## Finding the thickness of a film with (311) faces that gives Li2O (antifluorite) a chosen minimum direct gap

For Li2O (antifluorite), the question is which thickness of a film with (311) faces brings the minimum direct gap to 2.963 eV, within 0.004 eV. Runs with PBEsol in Quantum ESPRESSO settle it. We are restricted to the settings 5.5, 9.7, 13.8 and 18 Å, since these are the only ones for which calculations can be run.

Starting at 5.5 Å, we find 2.334 eV. A value that is too low at the very edge of the range leaves only one side to search. Of the settings on that side, 13.8 Å comes next. It gives 2.962 eV. The target of 2.963 eV is thus met within the tolerance, and the search ends.